**Formation energy across crystals that contain aluminium: locating a wanted value**

Among 11 crystals that contain aluminium, we want one with a formation energy of -0.56 eV/atom, give or take 0.09 eV/atom. The calculations use MACE-MPA-0 in MACE and treat one candidate per run. For each candidate, the volume per atom is already available from earlier calculations. The values are as follows.

| candidate | structure | volume per atom (Å³) |
|---|---|---|
| Mg3AlGaO6 | R3m | 11.269 |
| AlB3P2N2 | Cm | 10.375 |
| TiAlBi2O6 | R3 | 12.058 |
| AlMo | WC type | 15.534 |
| Al6Co5Pd | C2/m | 12.075 |
| KTaAlBiO6 | P4mm | 12.287 |
| AlIn2P2N | P3m1 | 20.784 |
| TiAlNi2 | Heusler | 12.710 |
| AlGaCu2O4 | P2/m | 10.894 |
| NbAlCoPt | Pmmm | 14.409 |
| AlIn3SbP3 | R3m | 27.080 |

Earlier results for crystals that contain aluminium show that those with a larger volume per atom mostly have a higher formation energy. This guides which candidate to try next.

First up is KTaAlBiO6, with a result of -2.49 eV/atom.

Too low, so we choose a larger volume per atom. The next candidate is AlIn2P2N (20.784 Å³), which gives -0.17 eV/atom.

Too high, so we choose a smaller volume per atom. The next candidate is NbAlCoPt (14.409 Å³), which gives -0.46 eV/atom.

The target lies below this result, so the search continues with TiAlNi2, which has a smaller volume per atom of 12.710 Å³. It yields -0.62 eV/atom.

With -0.62 eV/atom, TiAlNi2 meets the target. In total we needed four runs.